### A target band gap among crystals that contain gallium

Among 14 crystals that contain gallium, we look for a band gap of 0.8 eV within 0.1 eV, computing each candidate with PBE in GPAW. The structures come from a prior relaxation with PBEsol.

The mean atomic mass is already known for every candidate. The table lists it:

```
candidate	structure	mean atomic mass (u)
Sc2AlGaN4	P4/mmm	30
ZrHf5AlGaN2	Cm	111
GaNi3	Cu3Au type	61
Al4GaInN6	P1	31
Al2GaIn3N6	Cm	46
Mg2Al3GaO8	R-3m	23
Ga2InP3	I-4m2	58
GaInSbAs	P3m1	95
GaAlN2	R-3m	31
Mg2GaTlI8	Cmmm	111
GaInP2	R3m	62
Al2GaN3	Cm	28
Al2Ga3InN6	P1	38
GaTlAs2	P4/mmm	106
```

Among crystals that contain gallium, a higher mean atomic mass has mostly gone together with a smaller band gap in earlier results, and the search makes use of this.

1. For GaInSbAs, the first candidate, we obtain a band gap of 0.0 eV.
2. To raise the result, we pick GaInP2, whose mean atomic mass is lower at 62 u. The calculation gives 0.8 eV.

The result lies within the tolerance. We take this crystal as the answer and end the search.